We look for the strain along [0001] under uniaxial stress that brings the uniaxial stress of SrCuSb (P6_3/mmc) to -1.104 GPa, allowing a tolerance of 0.100 GPa. The calculations use PBE in VASP. Since calculations could be done at -2, -1, +1 and +2 % only, the question must be answered among these values.

The search opens with a run at +1 %, which gives 0.535 GPa. With the value too high, the relevant fact is that more stretching needs more tensile stress. Accordingly the next run uses -1 %, giving -0.524 GPa. Fitting a straight line to the last two runs puts the target at about -2.1 %. We take -2 %, as close as we can get, and find -1.087 GPa. We have thus reached -1.104 GPa within the tolerance, and the search finishes here.